**Locating, among films with (11-20) faces, a crystal of given ionisation energy**

Among 10 films with (11-20) faces, I looked for one with an ionisation energy of 5.43 eV within 0.10 eV, calculating the ionisation energy with PBEsol in SIESTA 5.4.2 for one candidate at a time. I took the crystal structures from earlier relaxations performed with LDA.

Earlier calculations provide the band gap for each of the candidates. These values are collected in the table below.

| candidate | crystal structure | film | band gap (eV) |
|---|---|---|---|
| GaP(11-20) | wurtzite | 7.6 Å | 1.712 |
| ScInO3(11-20) | R-3 | 10.7 Å | 2.380 |
| Sc2Ga5In3N10(11-20) | – | 8 Å, Sc at the surface | 1.567 |
| GaInSbAs(11-20) | P3m1 | 6.4 Å | 0.359 |
| Y2Ga5In3N10(11-20) | – | 8 Å, Y at the surface | 1.376 |
| CdHgTeSe(11-20) | P3m1 | 4.4 Å | 2.172 |
| LiNbO3(11-20) | R3c | 5.1 Å | 3.512 |
| Zn5TeSe4(11-20) | R3m | 4.0 Å | 2.932 |
| Y2ScInN4(11-20) | R-3m | 6.7 Å | 1.062 |
| GaInN2(11-20) | – | 8 Å, In at the surface | 0.867 |

For films with (11-20) faces, previous results indicate that the ionisation energy is mostly higher when the band gap is larger. This guided my selection.

The first candidate was LiNbO3(11-20), for which I obtained an ionisation energy of 6.56 eV. Since the result is above the target, the next candidate was ScInO3(11-20), with a smaller band gap of 2.380 eV. This gave 6.41 eV. The value exceeds the target. I therefore chose a candidate with a smaller band gap, namely Sc2Ga5In3N10(11-20) (1.567 eV), and obtained 4.11 eV. A straight line through the last two results puts the target at a band gap of about 2.034 eV. Of the remaining candidates, CdHgTeSe(11-20) comes closest, at 2.172 eV, and it gave 5.42 eV. I find that CdHgTeSe(11-20) satisfies the target with 5.42 eV, reached after four runs in total.